## Searching films with (110) faces that contain selenium for one with the wanted minimum direct gap

Here is the search for a minimum direct gap of 0.68 eV, within 0.05 eV, among 12 films with (110) faces that contain selenium. The minimum direct gap was calculated for one candidate at a time, with PBEsol in VASP 6.6.1.

For each candidate, the mean nearest-neighbour distance is known from earlier work, and I've listed it below.

```
candidate        crystal structure                     film  mean nearest-neighbour distance (Å)
Cd2As2SeO6(110)                  –  11 Å, Se at the surface                                1.847
Zn3Se2S(110)                     –   12 Å, S at the surface                                2.355
Zn5Se2S3(110)                    –  10 Å, Se at the surface                                2.300
Cd5Se2S3(110)                    –  10 Å, Se at the surface                                2.510
Hg2TeSe(110)                     –   9 Å, Te at the surface                                2.637
AlCuSe2(110)                 I-42d                    7.9 Å                                2.353
InCuSe2(110)                 I-42d                    8.2 Å                                2.403
CdSe(110)                rock salt                    4.0 Å                                2.592
Pb4Se3S(110)                P4/mmm                    9.1 Å                                2.927
InAgSe2(110)                 I-42d                    8.6 Å                                2.554
Sn4PbSe5(110)               I4/mmm                    9.0 Å                                2.909
SrMgSe2(110)                P4/mmm                    8.9 Å                                2.794
```

For films with (110) faces that contain selenium, previous results suggest that where the mean nearest-neighbour distance is larger, the minimum direct gap is mostly smaller. I let that guide the search.

For Cd2As2SeO6(110), the first candidate, the minimum direct gap came out as 1.62 eV. That is too high, so the next candidate had a larger mean nearest-neighbour distance: AlCuSe2(110), at 2.353 Å. It gave 1.59 eV. Being above the target, this pointed towards a larger mean nearest-neighbour distance, so I took SrMgSe2(110) next, with a mean nearest-neighbour distance of 2.794 Å, and got 0.94 eV. Too high, so I moved to a crystal with a larger mean nearest-neighbour distance, namely Pb4Se3S(110) (2.927 Å), which gave 0.65 eV. This crystal fits the target, so no further candidates needed checking.